Which of 11 crystals of two elements has a density of 7.02 g/cm³, within 0.20 g/cm³? We calculate the density for one candidate at a time, with PBEsol in VASP 6.6.1.

The mean atomic mass of every candidate is already known. The table lists it.

```
candidate         mean atomic mass (u)
Ge3Sn (P-4m2)                    84.15
Sb2O3 (P-3m1)                    58.30
LaAs (NiAs type)                106.92
NiCu2 (fluorite)                 61.93
Si7Sn (I-42m)                    39.41
ZrNi (CsCl type)                 74.96
TiO2 (P6_3/mmc)                  26.62
AlCo (P6/mmm)                    42.96
CeP (rock salt)                  85.55
LuTe2 (P4/nmm)                  143.39
Ru2Si (Pnma)                     76.74
```

The choice follows a trend from earlier results for crystals of two elements: a higher mean atomic mass mostly comes with a higher density.

1. We start with Ru2Si. The result is 9.91 g/cm³.
2. This is too high. So we pick a crystal with a lower mean atomic mass: Si7Sn, with 39.41 u. It gives 3.04 g/cm³.
3. We draw a straight line through the last two points. It predicts the target near a mean atomic mass of 61.04 u. The closest remaining candidate is NiCu2 (61.93 u). Its result is 7.87 g/cm³.
4. Fit a straight line to the last two results. The target sits at a mean atomic mass of about 57.97 u. Sb2O3, with 58.30 u, is the best match left and yields 6.99 g/cm³.

This is within the tolerance of the target, and the search stops after four runs.